At which biaxial strain in the (100) plane does Si2GeSnO8 (Imm2) reach a density of 5.38 g/cm³, within 0.02 g/cm³? We determine this by PBEsol calculations with GPAW. Keep in mind that calculations are possible at -1.2, 0, +1.2 and +2.4 % and at no other settings.

We begin with 0 %, which yields 5.54 g/cm³. Known from physics: stretching a crystal usually lowers its density. With the current value too high, the search moves to +2.4 % and obtains 5.34 g/cm³. The target lies between the results at 0 % and +2.4 %, so we try +1.2 %, which lies between them. It gives 5.44 g/cm³. The search ends without a match. The settings +1.2 % and +2.4 % are neighbours, and the target of 5.38 g/cm³ lies between their results, but neither result is within the tolerance. The closer of the two is +2.4 %, with 5.34 g/cm³. A straight line between the two results reaches the target at about +1.9 %.